Screening crystals that contain mercury by band gap

We calculate the band gap of 12 crystals that contain mercury one by one with r2SCAN in the unnamed plane-wave code until one reaches 1.191 eV within 0.050 eV.

Previous calculations already determine the formation energy for every candidate, which the table summarises.

| candidate | formation energy (eV/atom) |
|---|---|
| Y4CdAgHg2 (R-3m) | -0.50 |
| Cd4HgS5 (Imm2) | -0.70 |
| ScZrAgHg5 (Amm2) | -0.19 |
| Cu2HgGeS4 (I-42m) | -0.40 |
| MgHg3Te4 (P-43m) | -0.40 |
| Ca2CdHgS4 (P3m1) | -1.32 |
| HgPbS2 (I4/mcm) | -0.31 |
| Hg4Te3S (P-43m) | -0.18 |
| Hg6As3P (R-3m) | 0.36 |
| HgZnTe2 (P6_3mc) | -0.36 |
| ZnHgSe2 (Pmn2_1) | -0.54 |
| Be3HgTe2S2 (R3m) | -0.50 |

For crystals that contain mercury, earlier results link a higher formation energy to a mostly smaller band gap, and the search relies on this link.

1. For the first candidate, MgHg3Te4, the calculation yields 0.347 eV.
2. We continue with Ca2CdHgS4, whose formation energy is lower at -1.32 eV/atom, because the last result is too low. This yields 1.208 eV.

This crystal is the one the search looks for, so it ends here.